**Matching a target elastic constant C11 within a set of crystals that contain manganese**

Among 13 crystals that contain manganese, one with an elastic constant C11 of 315.08 GPa, within 10.00 GPa, is to be found. Candidates are calculated one at a time with PBEsol in the unnamed code. Earlier calculations give the following values of volume per atom for the candidates.

```
candidate	structure	volume per atom (Å³)
ScTaMnCo	P4mm	14.26
CaLa2MnO6	R-3	12.76
MnFe4Co3	Im-3m	11.00
Mn3Ge	Pm-3n	11.14
Mn2FeC6N6	P-31m	12.90
Sr2MnSiO6	P-3m1	11.82
MnCoIrSi	F-43m	12.14
Ba2MnCrO6	P4/mmm	11.72
Ba2TiMnSe6	P-3m1	24.16
MnCo2Ge	Heusler	11.29
Sr2MnPbO6	P-3m1	14.72
MnCoOsSi	F-43m	11.91
MnAl2Si	P6_3/mmc	13.54
```

Earlier results for crystals that contain manganese show that those with a larger volume per atom mostly have a lower elastic constant C11. This was used to guide the choice.

The search starts with Ba2MnCrO6, for which an elastic constant C11 of 277.36 GPa is obtained. Below target, so the next candidate has a smaller volume per atom: Mn3Ge at 11.14 Å³, giving 376.09 GPa. Too high. Next comes MnCo2Ge, whose volume per atom is larger (11.29 Å³). Result: 310.94 GPa. This crystal is the one sought, and the search ends.